## Searching among films that contain selenium for a crystal with a chosen ionisation energy

Calculations at the PBE0@PBE level in GPAW are used here to find, one by one, which of 14 films that contain selenium has an ionisation energy of 5.35 eV, within 0.07 eV. The crystal structures used here had been relaxed beforehand with PBEsol. Listed here is band gap for the candidates, as found in earlier calculations.

| candidate | crystal structure | film | band gap (eV) |
|---|---|---|---|
| Ge3TeSeS(11-20) | P3m1 | 5.9 Å | 1.6 |
| Cd2TeSe(11-20) | P3m1 | 8.9 Å | 2.9 |
| Mg6Te5Se(10-10) | P-3m1 | 10.7 Å | 1.5 |
| Ga2Se3(010) | Cc | 11.7 Å | 2.9 |
| Pb3TeSe2(110) | I4/mmm | 12.5 Å | 1.8 |
| Pb3Te2Se(110) | I4/mmm | 12.7 Å | 1.9 |
| K2SeBr2O5(11-20) | – | 12 Å, Se at the surface | 4.2 |
| Li2Se(111) | antifluorite | 6.9 Å | 4.7 |
| Ge2SnTe2Se(11-20) | P3m1 | 6.3 Å | 1.3 |
| MgGeSe3(11-20) | R3c | 6.6 Å | 2.9 |
| Pb2SeS(11-20) | R-3m | 8.5 Å | 2.4 |
| Zn2TeSe(110) | – | 8 Å, Te at the surface | 3.3 |
| GaAgSe2(110) | I-42d | 6.3 Å | 2.9 |
| Zr3Se2O4(001) | – | 8 Å, Se at the surface | 2.6 |

Guiding the choice is a rule from earlier results for films that contain selenium: a larger band gap mostly comes with a higher ionisation energy.

1. For the first candidate, Li2Se(111), the ionisation energy comes out at 5.67 eV.
2. Since the result is too high, Zn2TeSe(110) is chosen next for its smaller band gap of 3.3 eV, and it gives 5.97 eV.
3. The result for Zn2TeSe(110) moved away from the target, against the rule of thumb, so band gap is not all that counts. The search goes on. Since the result is too high, Pb2SeS(11-20) is chosen next for its smaller band gap of 2.4 eV, and it gives 5.35 eV.

With this result the crystal that was looked for has been found.